For LaAlO3 (cubic perovskite), the biaxial strain in the (111) plane that gives a mean nearest-neighbour distance of 2.0470 Å, within 0.0020 Å, is sought with PBEsol calculations in SIESTA 5.4.2. Only the settings 0, +1.5, +3 and +4.5 % are available for runs.

Run one: +3 %, with 2.0722 Å.
It is known that stretching a crystal usually moves its atoms apart. With the current value too high, the next setting is 0 %, giving 2.0470 Å.
This is within tolerance of the target, 2.0470 Å, and the search ends after two runs.